Which biaxial strain in the (001) plane gives LuBi2ClO4 (P4/mmm) a band gap of 2.64 eV, within 0.01 eV? To find out, we calculate the band gap with HSE06@PBE in GPAW 26.7.0 at several settings. We did not relax the structures with the same method: that step had already been done with PBE. Only the settings -1.5, -1, -0.5 and 0 % are open to calculation, and no values in between can be tried.

The first run, at 0 %, gives 2.50 eV. Starting at an end of the range gave a value that was too low. That leaves a single direction to search in, and the next choice is -1 %. It yields 2.64 eV. This meets the tolerance, and no further runs are needed.